### Searching crystals of space group P4/mmm that contain copper for a chosen density of states near the Fermi level

The search covers 14 crystals of space group P4/mmm that contain copper. Its aim is a density of states near the Fermi level of 0.938 states/eV per atom, within 0.030 states/eV per atom. Each step is one calculation with r2SCAN+SOC in the unnamed code. Earlier calculations provide the volume per atom for all candidates. The table gives them.

| candidate | volume per atom (Å³) |
|---|---|
| La2CuPd | 24.49 |
| Cu5Ag | 12.46 |
| Al2CuIr | 13.16 |
| Ti2CuMo | 15.07 |
| La2CuAg | 25.89 |
| La2CuAu | 25.50 |
| Ti3Cu2W | 14.90 |
| AlCu | 12.99 |
| Y3Zn2Cu | 22.00 |
| La2CdCu | 27.08 |
| CuAu | 14.44 |
| Ga2CuIr | 13.55 |
| In2CuIr | 16.80 |
| TaAlCu2 | 13.74 |

This search draws on earlier results for crystals of space group P4/mmm that contain copper. In those, the density of states near the Fermi level was mostly higher when the volume per atom was larger. The next candidate is chosen accordingly.

First, Cu5Ag is calculated. It gives 0.285 states/eV per atom. This is below the target. The next candidate should have a larger volume per atom. The choice is La2CuPd (24.49 Å³), which gives 0.854 states/eV per atom. The linear estimate from the last two results is a volume per atom of roughly 26.27 Å³. La2CuAg, with 25.89 Å³, is the closest of those left, and its result is 0.889 states/eV per atom. A result that is too low calls for a larger volume per atom. The candidate La2CdCu has 27.08 Å³. It yields 0.919 states/eV per atom. With this result the search is complete after four runs. This crystal is the answer.